## Isotropic strain as a control on the shortest interatomic distance of BAs (zinc blende)

For BAs (zinc blende), the goal is a shortest interatomic distance of 2.135 Å within 0.003 Å, and the isotropic strain that gives it is sought through r2SCAN calculations in the unnamed plane-wave code. Only the settings 0, +0.5, +1, +1.5, +2, +2.5 and +3 % were available for the runs.

The first run, at 0 %, gives 2.071 Å. So far the result is too low, and because stretching the lattice lengthens the bonds, the search moves to +1.5 %. There the calculation gives 2.103 Å.

According to a straight line through the two latest runs, the target should be met near +3.00 %. The nearest setting, +3 %, gives 2.134 Å. This is within the tolerance, and the search ends after three runs.